**A crystal with a given minimum optical phonon frequency among crystals that contain aluminium**

Among 11 crystals that contain aluminium, we look for one with a minimum optical phonon frequency of 40.52 cm⁻¹, to within 8.00 cm⁻¹. Candidates are calculated one after another with PET-OMAD-S in UPET.

Earlier calculations give the bulk modulus of each candidate:

```
candidate,structure,bulk modulus (GPa)
Al3P3N8,R-3m,277
LiAl2Pt,Heusler,121
NaAlGe,half-Heusler,54
ScAlSb2,R3m,46
AlIn2Sb2P,Imm2,51
LiAlPI,R3m,20
Al6SbAs4P,P3m1,66
Al4SbAsN2,P-42m,101
YSc2Al3N6,P3m1,211
Hf2AlGa,Cmmm,119
Al2GaPN2,P3m1,132
```

Guide for the search: in earlier results for crystals that contain aluminium, a higher bulk modulus mostly came with a higher minimum optical phonon frequency.

Starting with ScAlSb2, the minimum optical phonon frequency comes out as 29.71 cm⁻¹. The value falls short of the target. A crystal with a higher bulk modulus is next, NaAlGe with 54 GPa, and it gives 236.15 cm⁻¹. The result is too high. With a lower bulk modulus of 51 GPa, AlIn2Sb2P is next and gives 38.09 cm⁻¹. The match is within the tolerance, so the search over crystals is complete.